Which of 12 crystals that contain magnesium has an effective electron mass of 0.169 mₑ, within 0.020 mₑ? This is answered by calculating the effective electron mass of one candidate at a time, with LDA in VASP 6.6.1. Structural relaxation was done beforehand with r2SCAN, and the values here were calculated on those structures.

The following table collects the minimum direct gap of the candidates, as found in earlier calculations.

\begin{tabular}{lrr}
\hline
candidate & structure & minimum direct gap (eV) \\
\hline
MgCd2HgSe4 & Cm & 0.4 \\
Mg2SiGeO6 & R3 & 5.0 \\
Ba2MgGe2O7 & P-42\_1m & 3.8 \\
Mg4SiGeO8 & P3m1 & 4.0 \\
MgInAsSe & R3m & 0.4 \\
CaMg2ZnCd2Se6 & Cm & 1.3 \\
CaMg2ZnCd2S6 & Cm & 1.9 \\
MgCdSeS & Pmm2 & 1.4 \\
Mg8Te7Se & Pmm2 & 2.0 \\
BaMgC4 & Cmmm & 2.3 \\
MgHfO3 & R-3 & 4.9 \\
MgCd7Se8 & P3m1 & 0.5 \\
\hline
\end{tabular}

Among crystals that contain magnesium, earlier results suggest that a larger minimum direct gap mostly goes with a larger effective electron mass. The search uses this to choose the next candidate.

The search starts with BaMgC4, whose effective electron mass turns out to be 0.541 mₑ. Too high, so the next choice is CaMg2ZnCd2Se6, whose minimum direct gap is smaller (1.3 eV). The result is 0.135 mₑ. Drawing a straight line through the last two points gives a minimum direct gap of roughly 1.4 eV for the target, and the nearest remaining candidate, MgCdSeS (1.4 eV), yields 0.154 mₑ. This crystal meets the target of 0.169 mₑ, which ends the search.